**Screening crystals that contain germanium by bulk modulus**

Here 11 crystals that contain germanium are searched for a bulk modulus of 247.71 GPa, within 4.00 GPa, with one candidate at a time calculated by PBE in VASP 6.6.1.

Earlier calculations provide the volume per atom for every candidate, as collected in the following table.

| candidate | structure | volume per atom (Å³) |
|---|---|---|
| GePb2C | P-4m2 | 26.08 |
| TaNbGe2 | P4/mmm | 18.18 |
| GeSn4C3 | P-43m | 19.41 |
| HgGeAsN | P3m1 | 20.69 |
| ZnGeAs2 | R3m | 23.75 |
| TiVGe2 | Pmm2 | 15.40 |
| Si2GeC | P-4m2 | 15.31 |
| SiGe | P-6m2 | 21.92 |
| GePb3Se4 | Pm-3m | 28.49 |
| GeC3 | P-4m2 | 8.71 |
| GeSn | zinc blende | 30.00 |

Among crystals that contain germanium, a larger volume per atom has mostly gone with a lower bulk modulus in earlier results, and this guides the search.

To begin with, TaNbGe2 is calculated and yields 147.93 GPa. That is too low, so a crystal with a smaller volume per atom comes next: GeC3, whose volume per atom is 8.71 Å³. It gives 250.42 GPa. The crystal thus meets the target within the tolerance, and the search ended.